## Finding the thickness of a film with (001) faces that gives HfC (rock salt) a set surface energy

The thickness of a film with (001) faces is sought at which the surface energy of HfC (rock salt) comes to 1.828 J/m² (tolerance 0.006 J/m²). Method: PBE in FLEUR. Runs can be made at 4.7, 7, 9.3 and 11.6 Å only.

At 11.6 Å: 1.710 J/m². With the extreme setting the value is too low, which leaves settings on one side only. 9.3 Å comes next and gives 1.734 J/m². Not far enough yet. Further on, at 7 Å, the result is 1.748 J/m². The trend is right but too small, so 4.7 Å follows and gives 1.829 J/m². This lies within the tolerance. Done after four runs.